The question was at which biaxial strain in the (0001) plane the volume per atom of Zr6NbN7 (R-3m) would reach 11.89 Å³, within 0.01 Å³. Calculations with MACE-MPA-0 in MACE 0.3.16 were used to answer it. No settings other than -1.5, -1, -0.5 and 0 % could be used for the runs.

A first run was made at 0 %. It gave 12.05 Å³. So far the result had been too high. It is known that stretching a crystal usually gives it more volume. The search therefore moved to -1 %, and this gave 11.93 Å³.

A straight line through the two most recent runs met the target at roughly -1.33 %. Since -1.5 % was the nearest available setting, it was taken next. It gave 11.87 Å³. The search ended without success. Between the neighbouring settings -1.5 % and -1 % the result crossed the target of 11.89 Å³, but both values lay outside the tolerance. The nearer of the two was -1.5 %, at 11.87 Å³, and a straight line between them gave about -1.33 % for the target.